This page records a search for the share of P replaced by As that brings the density of Cs2SiP2 (Ibam) to 3.755 g/cm³ (tolerance 0.030 g/cm³), using MACE-MPA-0 in MACE. The only settings available for runs are 0, 25, 50, 75 and 100 %.

At 0 % the result is 3.592 g/cm³. The next run uses 25 % and gives 3.735 g/cm³. I chose it because the first run, made at the extreme setting, gave a result that was too low, so only settings on one side were left. That is close enough to 3.755 g/cm³, so I ended the search here.